The aim is to find the pressure at which La2AlRuO6 (P4/mmm) has a volume per atom of 11.160 Å³, within 0.030 Å³. Each run is a PBEsol calculation in Quantum ESPRESSO. Calculations are limited to 0, 3, 6, 9 and 12 GPa.

A first calculation at 0 GPa yields 11.450 Å³. Pressure lowers the volume per atom. With the value too high, 3 GPa is the next setting, and it yields 11.292 Å³.

A linear estimate from the last two runs puts the target near 5.5 GPa. The next run is at 6 GPa, the closest setting available, and gives 11.146 Å³. This matches the target within tolerance. Three runs in total.